Which share of Te replaced by Se gives NaSbTe2 (R-3m) a lattice parameter c of 7.7793 Å, within 0.0300 Å? Runs with MACE-MPA-0+D3(BJ) in MACE settle it. The available settings are 0, 25, 50, 75 and 100 %, and no others.

At 25 %, the first result is 7.6398 Å. Too low. With a single point the direction is unknown, so we try 50 %, which gives 7.5312 Å. That moved away from the target. We switch to the other side, 0 %, and get 7.8003 Å. That meets the target 7.7793 Å within the tolerance. Search complete after three runs.